At which biaxial strain in its plane does the film height of HfNbS4 (single layer) reach 3.069 Å, give or take 0.006 Å? Calculations with PBEsol in VASP can answer that. Results can be obtained for -2, -1, 0, +1 and +2 % and nothing in between.

The search opens at +2 %, with a result of 2.954 Å. The opening run sat at one end of the range of settings, and its value was too low. With only one direction left to explore, we move to 0 %, which produces 3.014 Å.

The last two runs, joined by a straight line, reach the target at roughly -1.8 %. So the next run is at -2 %, the nearest setting available, giving 3.073 Å. That is within the tolerance, so the search ends here after three runs.